This entry records a search for the biaxial strain in the (0001) plane at which GaAlN2 (P3m1) has a band gap of 2.14 eV, to within 0.03 eV. All runs use PBEsol in ABINIT. It should be recorded that runs were possible at 0, +1.5, +3 and +4.5 % and at no other settings.

The initial run at 0 % returned 2.72 eV.

Because the first run was made at the extreme setting and its result was too high, the search can proceed in one direction only. The run at +1.5 % followed and gave 2.62 eV.

The result moved towards the target without reaching it. A run further on, at +3 %, gave 2.38 eV.

A linear estimate from the last two results places the target near +4.5 %. The run at +4.5 %, the closest setting available, gave 2.14 eV.

This result falls within the accepted tolerance around the target of 2.14 eV. No further setting was tested.